Search among crystals that contain lanthanum for a specified bulk modulus

Calculations with PBEsol in the unnamed code were performed for one candidate at a time, in order to identify among 13 crystals that contain lanthanum one whose bulk modulus is 157 GPa, within 5 GPa. For each candidate, the mean nearest-neighbour distance is known from previous calculations and is shown in the table below.

| candidate | mean nearest-neighbour distance (Å) |
|---|---|
| LaTaSiGeO8 (I-4m2) | 1.79 |
| La2SiGe (Amm2) | 2.84 |
| LaY2Cu3O6 (C2/m) | 1.93 |
| LaScSn (I4/mmm) | 3.14 |
| LaGa3 (Cu3Au type) | 3.11 |
| LaCdGe (P6_3mc) | 2.84 |
| LaYV2O8 (I-4) | 1.84 |
| LaZnSi (P6_3/mmc) | 2.68 |
| La2Sb (I4/mmm) | 3.28 |
| CaLa (CsCl type) | 3.65 |
| La2HS2F (P-6m2) | 2.57 |
| LaLuZr2O7 (Imma) | 2.13 |
| KLaHfO4 (P4/nmm) | 2.16 |

Earlier results for crystals that contain lanthanum show that those with a larger mean nearest-neighbour distance mostly have a lower bulk modulus. This relation was used to guide the choice of candidates.

First, La2SiGe was calculated, yielding a bulk modulus of 70 GPa. As the value fell short of the target, LaTaSiGeO8, whose mean nearest-neighbour distance is smaller at 1.79 Å, was calculated next and gave 193 GPa. Drawing a straight line through the last two results gives a mean nearest-neighbour distance of about 2.10 Å. Calculation of LaLuZr2O7, the nearest remaining candidate at 2.13 Å, yielded 173 GPa. By a linear estimate from the two latest results, the target corresponds to a mean nearest-neighbour distance of about 2.40 Å. The closest remaining candidate, La2HS2F at 2.57 Å, yielded 91 GPa. The two most recent results, joined by a straight line, point to a mean nearest-neighbour distance of roughly 2.22 Å. KLaHfO4, with 2.16 Å, is the nearest remaining candidate, and its calculation gave 94 GPa. The search was concluded without a match. On the basis of the results obtained and the rule by which the search was guided, the sought crystal would be expected to have a mean nearest-neighbour distance between 2.13 Å and 2.16 Å, but none of the remaining untried candidates falls in that range. The closest value found was that of LaLuZr2O7, at 173 GPa.